We set out to find which of 10 crystals that contain tantalum has a mean nearest-neighbour distance of 2.0095 Å, within 0.0300 Å, calculating the mean nearest-neighbour distance with r2SCAN in VASP for one candidate at a time. For each candidate we already had the mean atomic mass, as shown in the following table.

| candidate | mean atomic mass (u) |
|---|---|
| HfTa2Ge6 (C222) | 108 |
| TiTa2NbC4 (C2/m) | 69 |
| TaPb2BiO6 (Pmm2) | 90 |
| HfTaVN3 (P3m1) | 75 |
| HfTaIr6 (Fm-3m) | 189 |
| Ta3Cu (Cu3Au type) | 152 |
| TaVMo2P4 (Pmm2) | 68 |
| HfTiTa2Si8 (Cm) | 68 |
| TaWSiGe (Pmm2) | 116 |
| YTaO4 (P2_1/c) | 56 |

The selection was guided by the trend seen earlier for crystals that contain tantalum, in which a higher mean atomic mass mostly comes with a larger mean nearest-neighbour distance.

The first candidate was TaVMo2P4, whose mean nearest-neighbour distance came out as 2.4429 Å.

With the value above the target, we moved to YTaO4, whose mean atomic mass of 56 u is lower, and found 2.0141 Å.

That matches the target of 2.0095 Å, and the search was complete.